Calculations with HSE06 in the unnamed plane-wave code were run one candidate at a time to find which of 8 crystals that contain hafnium gives an effective electron mass of 1.01 mₑ within 0.03 mₑ. The band gap of each candidate was already known from earlier calculations and is listed below.

```json
[
  {"candidate": "HfCdN2", "structure": "I4_1/amd", "band gap (eV)": 1.57},
  {"candidate": "HfZnCu2Se4", "structure": "I-4", "band gap (eV)": 2.10},
  {"candidate": "HfTi3O8", "structure": "Immm", "band gap (eV)": 3.58},
  {"candidate": "HfCdN2", "structure": "P3m1", "band gap (eV)": 2.20},
  {"candidate": "Hf2CN4", "structure": "P-3m1", "band gap (eV)": 3.53},
  {"candidate": "MgHfF6", "structure": "R-3", "band gap (eV)": 9.71},
  {"candidate": "CaHfN2", "structure": "I4_1/amd", "band gap (eV)": 1.08},
  {"candidate": "HfZnCu2S4", "structure": "I-42m", "band gap (eV)": 2.39}
]
```

The choice was guided by earlier results for crystals that contain hafnium, among which a larger band gap mostly went with a larger effective electron mass. Run one was done for HfZnCu2S4 and gave 0.63 mₑ. To bring the value up, a larger band gap was needed. HfTi3O8, at 3.58 eV, was calculated and returned 1.00 mₑ. The result met the target of 1.01 mₑ within the tolerance, so this was the crystal being sought.